Target: a volume per atom of 15.118 Å³ for CdCu2SnO4 (P-3m1), within 0.010 Å³, reached by adjusting the biaxial strain in the (10-10) plane. Method: MACE-MPA-0, in MACE. We can perform runs at -0.5, 0, +0.5 and +1 %, but at no other settings.

Run 1 is made at -0.5 %. It gives 14.907 Å³. Because stretching a crystal usually gives it more volume, a result that is too low tells us which side to search next. The protocol takes 0 % and obtains 14.974 Å³.

From the last two results a linear estimate of +1.07 % follows. The nearest available setting to this is +1 %, which gives 15.115 Å³. With this the target of 15.118 Å³ is met within the tolerance, and the search is complete.

All runs of this procedure are summarised in the following table, in chronological order.

```
strain (%)  volume per atom (Å³)
-0.5                      14.907
0                         14.974
1                         15.115
```